Which of these 12 crystals that contain titanium reaches a maximum zone-centre phonon frequency without LO shift of 156.51 cm⁻¹ within 20.00 cm⁻¹? Running them in turn with MACE-MPA-0 in MACE.

The table lists the volume per atom for each candidate. These values come from earlier calculations.

| candidate | structure | volume per atom (Å³) |
|---|---|---|
| LaTiAlSnO6 | F-43m | 11.7 |
| ZrHf2Ti3N6 | Cm | 10.9 |
| HfTiNb2Si8 | Amm2 | 15.1 |
| HfTiSe4 | I-4m2 | 25.4 |
| LuScTi2O6 | P-3m1 | 12.1 |
| ZrTi2Pb3O9 | P4mm | 14.7 |
| HfTiTe4 | P-4m2 | 29.0 |
| TiTaCo9Mo | P4mm | 11.9 |
| ZrTiCu2 | Cm | 16.1 |
| TiNbRu2 | Heusler | 15.3 |
| HfTiO4 | Cmmm | 11.7 |
| TiMoN | I4_1md | 12.2 |

For crystals that contain titanium, a larger volume per atom mostly goes with a lower maximum zone-centre phonon frequency without LO shift. That is from earlier results. We use it to pick the next candidate. Began with HfTiO4, which gives 758.42 cm⁻¹. The value is too high. With a larger volume per atom of 25.4 Å³, HfTiSe4 is next and gives 149.92 cm⁻¹. This crystal is the one we wanted. Search done after two runs.